## Finding a crystal with a given volume per atom among crystals that contain scandium

Which of 11 crystals that contain scandium has a volume per atom of 12.7 Å³, within 0.4 Å³? Calculations in Quantum ESPRESSO 7.5 with PBEsol answer this, one candidate after another. Before the search, the mean atomic mass is known for all candidates. Here are the values.

| candidate | structure | mean atomic mass (u) |
|---|---|---|
| Sc3AlIn2N6 | Pmm2 | 39.63 |
| La2YSc3O9 | P3m1 | 43.04 |
| Sc3RuC4 | Immm | 35.50 |
| ScCd3 | P6_3/mmc | 95.55 |
| Sc3CoC4 | Immm | 30.23 |
| Sc2GaN3 | P4/mmm | 33.61 |
| MgSc2Tl | Heusler | 79.65 |
| Sc3IrC4 | Immm | 46.89 |
| Y3ScS4 | Pm-3m | 54.99 |
| ScBiO3 | Pnma | 60.39 |
| ScIn5N6 | Cm | 58.59 |

Earlier results for crystals that contain scandium help here. In them, mean atomic mass and volume per atom mostly increase together. The choice of candidate follows from this.

1. We start with Sc3RuC4. The calculation gives 11.2 Å³.
2. This result is too low. A crystal with a higher mean atomic mass is tried next. That is La2YSc3O9, with a mean atomic mass of 43.04 u. It gives 12.9 Å³.

This value is close enough to 12.7 Å³. The search is complete after two runs.